### Tuning the strain normal to the plane of Ta2VMn (P2/m) by biaxial strain in the (001) plane

Target: a strain normal to the plane of −1.9 % for Ta2VMn (P2/m), within 0.2 %. Setting: biaxial strain in the (001) plane. Method: vdW-DF-cx in SIESTA. Calculations are available only at -2, -1, +1 and +2 %.

We start at +1 %. This gives −1.0 %.

Because a crystal that is stretched in a plane usually gets thinner across it, a result that is too high points to +2 %. That setting gives −2.0 %.

The target is reached within the tolerance. In total, two runs were made.